Using SevenNet-l3i5 in SevenNet 0.13.0, we look for the strain along [010] under uniaxial stress at which ScAlGa2N4 (Pm) reaches a uniaxial stress of -3.6 GPa, allowing 0.5 GPa either way. The available settings are -2, -1, +1 and +2 %, and no others can be run.

We start at -1 % and get -2.3 GPa.

The value so far is too high. Since more stretching needs more tensile stress, the next setting to try is -2 %, and it gives -4.7 GPa. No setting hits the target here. -2 % and -1 % sit next to each other and their results bracket -3.6 GPa, yet both miss the tolerance. The nearest one is -2 %, at -4.7 GPa, and interpolating linearly between them puts the target at roughly -1.5 %.